I want to find which of 13 crystals of four elements has a formation energy of −2.715 eV/atom, within 0.100 eV/atom. I calculate the formation energy for one candidate at a time with PBEsol in VASP 6.6.1.

Here is the mean nearest-neighbour distance of each candidate, as known from earlier work:

```
candidate    structure  mean nearest-neighbour distance (Å)
PdPt7Si7Ge          P1                                2.428
ZrV5CN5           P3m1                                2.053
MgCdSeS             Cm                                2.509
Zn4CdCoAu2        R-3m                                2.567
Ge3SnTe2Se2       Pmmm                                2.886
GaInHgSe4         Aem2                                2.494
Zn3CdSe2S2        Cmm2                                2.390
ScNb2GaO8         C222                                1.952
Sr2HfNbO6       P2_1/c                                2.137
Al3InSb3As          Cm                                2.595
MnFePd9Pt         P3m1                                2.691
V3MnAl2B4           Cm                                2.029
Na2NbOsO6          R-3                                2.047
```

Previous results for crystals of four elements link a larger mean nearest-neighbour distance with a higher formation energy in most cases, and I choose the next candidate with that in mind. I started with Na2NbOsO6 and got −1.967 eV/atom. The result is above the target, so I picked ScNb2GaO8, with a smaller mean nearest-neighbour distance of 1.952 Å. Result: −2.772 eV/atom. Close enough to −2.715 eV/atom. This is the one.